# Finding the thickness of a film with (0001) faces that gives LiNbO3 (R-3) a chosen minimum direct gap

The aim is to find the thickness of a film with (0001) faces at which the minimum direct gap of LiNbO3 (R-3) reaches 4.093 eV, within 0.005 eV. Calculations with PBEsol in the unnamed code are used to answer this. At settings other than 4.7, 9.5, 14.2 and 18.9 Å, no runs could be done.

The first run, at 14.2 Å, gives 3.988 eV.

This lies below the target. To find out which way to go, a second run is made at 18.9 Å, and it gives 3.986 eV.

The last step led away from the target. Switching to the other side at 4.7 Å gives 4.093 eV.

The result lies close enough to 4.093 eV to count as a match, and the search stopped here.